## Reaching a chosen minimum direct gap in Li2TaNbS6 (R3) by adjusting biaxial strain in the (0001) plane

We want to find the biaxial strain in the (0001) plane at which Li2TaNbS6 (R3) attains a minimum direct gap of 1.106 eV, to within 0.008 eV. This is done with a series of calculations using rSCAN in GPAW. It should be kept in mind that the geometries come from a prior relaxation with PBE. The calculations, however, can only be carried out at -2, -1, 0, +1 and +2 %, and at no other settings.

At 0 %, the initial run gives a value of 1.125 eV.

The result is too high, but a single run leaves the direction open. A second calculation at −2 % gives 1.053 eV.

The results at −2 % and 0 % fall on either side of the target. A run at −1 %, in between, yields 1.086 eV.

The search ends without a suitable setting. The results for the neighbouring settings −1 % and 0 % lie on either side of the target of 1.106 eV, but neither falls within the tolerance. The closer of the two is 0 %, with 1.125 eV, and a straight line between the two results would reach the target at about −0.5 %.